The goal is a crystal with a density of states near the Fermi level of 0.70 states/eV per atom, within 0.01 states/eV per atom, from a pool of 10 crystals of space group I4/mmm that contain nitrogen. Calculations with PBEsol, run in CP2K, check the candidates one by one.

From earlier calculations, the mean nearest-neighbour distance of each candidate is already known:

| candidate | mean nearest-neighbour distance (Å) |
|---|---|
| Ti2WN3 | 2.10 |
| ZrW2N3 | 2.13 |
| TiNb2N3 | 2.13 |
| TiTa2N3 | 2.12 |
| Hf2TiN2O | 2.18 |
| Ti2MoN3 | 2.10 |
| ZrMo2CN2 | 2.13 |
| ZrHf4N5 | 2.24 |
| TiV2N3 | 2.02 |
| HfNb2N3 | 2.17 |

Earlier results for crystals of space group I4/mmm that contain nitrogen show that those with a larger mean nearest-neighbour distance mostly have a lower density of states near the Fermi level. This guides the choice of the next candidate.

1. We begin with Ti2MoN3. Its density of states near the Fermi level comes out as 0.52 states/eV per atom.
2. The result is too low. Aiming higher, we pick a candidate with a smaller mean nearest-neighbour distance, namely TiV2N3 with 2.02 Å, and obtain 0.70 states/eV per atom.

The value lies within the tolerance, which makes this crystal the answer to the search.